For Co (fcc), we look for the biaxial strain in the (001) plane at which the in-plane stress comes to 3.2 GPa within 0.7 GPa. All runs use PBEsol and are done in VASP. Runs can be done at -2.4, -1.2, +1.2 and +2.4 %, but not at any setting in between or beyond.

The first run, at +2.4 %, gives 5.5 GPa. The value we have is too high, and we know that more stretching needs more tensile stress. That points us to +1.2 %. This run gives 3.1 GPa. That falls close enough to 3.2 GPa, and the search is done.